A target effective electron mass of 0.73 mₑ for K2PtBr4 (P4/mmm), within 0.01 mₑ, is approached by varying the biaxial strain in the (001) plane, with each run computed using PBEsol in VASP 6.6.1. Only the settings -2, -1, 0, +1 and +2 % were accessible to the calculations.

An initial run at 0 % yields 0.67 mₑ. Being too low, this value is followed by a second run at -1 %, which is needed to determine the direction of change and gives 0.65 mₑ. Linear estimation based on the last two runs gives a setting of about +3.0 %. The run at +2 %, the closest available, results in 0.73 mₑ. This satisfies the target of 0.73 mₑ: at +2 %, a value of 0.73 mₑ is obtained after three runs.